## Selecting one of the crystals that contain iridium by its maximum zone-centre phonon frequency without LO shift

The aim of this search is a maximum zone-centre phonon frequency without LO shift of 169 cm⁻¹ within 10 cm⁻¹ among 16 crystals that contain iridium. The maximum zone-centre phonon frequency without LO shift of each candidate was calculated individually with PBEsol in VASP.

The table below gives the mean nearest-neighbour distance of every candidate, taken from earlier calculations.

```
candidate   structure  mean nearest-neighbour distance (Å)
CuIr             Pmmn                                 2.58
VIr3       Cu3Au type                                 2.68
IrW              Pmma                                 2.71
Ir3W       Cu3Au type                                 2.73
IrTe2            Pnnm                                 2.66
IrRuSi2        P4/mmm                                 2.55
IrMoO5           Pmma                                 1.91
Li2GaIr         F-43m                                 2.56
Ti7Ir            Pm-3                                 2.55
CuIr        CsCl type                                 2.55
TiTaIr2        P4/mmm                                 2.68
IrPb           P6/mmm                                 2.80
PdIrGe2        Pmc2_1                                 2.47
CuIr            P-3m1                                 2.58
In3Ir2          P-3m1                                 2.72
PdIr3      Cu3Au type                                 2.72
```

I picked the next candidate using a trend seen in earlier results for crystals that contain iridium, where those with a larger mean nearest-neighbour distance mostly have a lower maximum zone-centre phonon frequency without LO shift.

For the first candidate, Ti7Ir, the calculation gives 303 cm⁻¹.

The value is above the target. Moving to a larger mean nearest-neighbour distance, I calculated IrW, whose mean nearest-neighbour distance is 2.71 Å, and found 190 cm⁻¹.

Linearly, the last two results suggest a mean nearest-neighbour distance of roughly 2.74 Å. The nearest remaining candidate, Ir3W (2.73 Å), gives 169 cm⁻¹.

With this result, the crystal meets the target value 169 cm⁻¹, and no further candidates were needed.